The question was which of 13 crystals of two elements had a mean nearest-neighbour distance of 2.0179 Å, within 0.0400 Å. The mean nearest-neighbour distance was calculated for one candidate at a time with SevenNet-l3i5 in SevenNet 0.13.0.

Each candidate's mean atomic mass had been known before the search and is given here.

| candidate | structure | mean atomic mass (u) |
|---|---|---|
| CoPt | WC type | 127.01 |
| FeCo6 | R-3 | 58.49 |
| SmO | rock salt | 83.18 |
| GaFe3 | Cu3Au type | 59.31 |
| NbRe3 | Cmmm | 162.88 |
| V2C | CdI2 type | 37.96 |
| HfSi2 | Fddd | 78.22 |
| Fe3Pd2 | P4/mmm | 76.08 |
| Al2O3 | C2/m | 20.39 |
| SrSe | rock salt | 83.30 |
| CuSn | NiAs type | 91.13 |
| AuPd3 | Cu3Au type | 129.06 |
| SiC | R-3m | 20.05 |

For crystals of two elements, earlier results indicated that the mean nearest-neighbour distance was mostly larger where the mean atomic mass was higher. This rule guided the search.

AuPd3 was calculated first. Its mean nearest-neighbour distance was 2.8319 Å. Too high. The search moved to a lower mean atomic mass and chose V2C, at 37.96 u, which gave 2.0243 Å. The search ended here, since this was the crystal that had been sought.